We searched 11 crystals of space group P-3m1 for one with a volume per atom of 18.5 Å³, to within 0.3 Å³. Candidates were calculated one after the other with PBE+U in VASP. For all candidates, the mean atomic mass is already known. The values are given in the following table.

| candidate | mean atomic mass (u) |
|---|---|
| Sr5V3Fe2O15 | 38 |
| K3TmV2O8 | 37 |
| GdNbV4 | 76 |
| K4Na5Fe3F18 | 26 |
| V2AlInO8 | 31 |
| K2Fe2Bi2O7 | 55 |
| RbCoF3 | 40 |
| Na2Fe2Bi2O7 | 53 |
| Rb3HoV2O8 | 47 |
| Rb2Fe2Bi2O7 | 63 |
| Li6TiCr2F18 | 20 |

For crystals of space group P-3m1, earlier results indicate that the volume per atom is mostly larger where the mean atomic mass is higher. The choice of candidates follows this trend.

1. A first calculation for Na2Fe2Bi2O7 gives 19.0 Å³.
2. Too high a value calls for a lower mean atomic mass. The next candidate is Rb3HoV2O8, at 47 u, and it gives 18.3 Å³.

This crystal satisfies the target of 18.5 Å³, which ends the search.